The question here is at which pressure the mean nearest-neighbour distance of Zr2Hf5N7 (C2/m) reaches 2.241 Å, within 0.001 Å. We answer it with PBE calculations in VASP 6.6.1. Runs can be done at 0, 3, 6 and 9 GPa, but not at any setting in between or beyond.

At 9 GPa, the first result is 2.233 Å. The current result is too low. Given that pressure usually brings the atoms closer together, the setting 3 GPa is the sensible next step, and it yields 2.248 Å. A straight line through the last two runs reaches the target at about 5.8 GPa. The nearest available setting is 6 GPa, which gives 2.241 Å. That falls close enough to 2.241 Å, and the search is done.